Adjustment of number of layers to reach a set ionisation energy for GaSe (P-6m2)

The aim was to find the number of layers at which the ionisation energy of GaSe (P-6m2) reached 5.86 eV, within 0.03 eV. This was determined by calculations with PBE+D3(BJ) in VASP. Calculations could be carried out only at 1, 2, 3 and 4 layers.

Starting at 2 layers, the calculation returned 5.45 eV.

The value lay below the target. Since a single run gave no direction, a second was made at 1 layer, giving 5.85 eV.

This was within the tolerance, and the search ended.